### Target band gap for HgSe (zinc blende) and the thickness of a film with (110) faces that gets there

This search looks for the thickness of a film with (110) faces giving HgSe (zinc blende) a band gap of 0.71 eV, with a tolerance of 0.06 eV. Each run is an HSE06 calculation in VASP 6.6.1. These runs used structures relaxed previously with r2SCAN. The set-up allows 4.3, 8.7, 13 and 17.4 Å only, so any answer has to come from one of these.

First run at 13 Å: 0.93 eV. As the value is too high and a single run gives no direction, the next run is at 8.7 Å. It comes out at 1.28 eV. The value moved away from the target, so we turn back and try 17.4 Å on the other side, which gives 0.70 eV. That is within the tolerance of the target, so the search stops here after three runs.